The aim is to find the share of S replaced by Se at which ZrS2 (single layer) has a band gap of 2.43 eV, to within 0.06 eV. Runs are made with GLLB-SC in GPAW. These values rest on structures relaxed earlier with PBE. The available settings are 0, 25, 50, 75 and 100 %. Runs at other values are not possible.

We start at 75 % and obtain 1.39 eV. Too low. One run alone does not tell which way to move, so a second run follows at 100 %, giving 1.31 eV.

Since the last step went the wrong way, we try 50 % instead and obtain 1.47 eV. That moved toward the target without reaching it. Going further, to 0 %, gives 2.42 eV. That is close enough to the target 2.43 eV, and the search ends after four runs.